# Searching crystals of four elements for a target formation energy

We searched 13 crystals of four elements for a formation energy of -1.8611 eV/atom within 0.1000 eV/atom, calculating one candidate at a time with SevenNet-0 in SevenNet. Each candidate with its known mean atomic mass:

```
candidate     structure  mean atomic mass (u)
Al2GaInN4          P3m1                 36.82
Ba3Zr2HfO9       P4/mmm                 61.13
Sn2Te2SeS          C2/m                100.61
Ba2ZrTaO6        P4/mmm                 64.28
KScZr2O6          I-42m                 36.25
CoPdW8Si2          P422                141.02
W2MoSiGe5            C2                 94.98
MgSc2N2F2         F-43m                 25.75
TiRuGe2O8          Imm2                 35.18
Fe2Co3Cu2Pt7       P4mm                127.22
Zn2BeSe2S          P3m1                 54.96
Li2MgSiO4         P-3m1                 16.28
GaInSbAs             Pm                 95.31
```

The choice is guided by earlier results for crystals of four elements: where the mean atomic mass is higher, the formation energy is mostly higher.

We start with Al2GaInN4, which gives -0.7622 eV/atom.

Above the target, hence Li2MgSiO4 next, whose mean atomic mass of 16.28 u is lower. Result: -1.8096 eV/atom.

That is within tolerance. This crystal is the one looked for, and the search ends.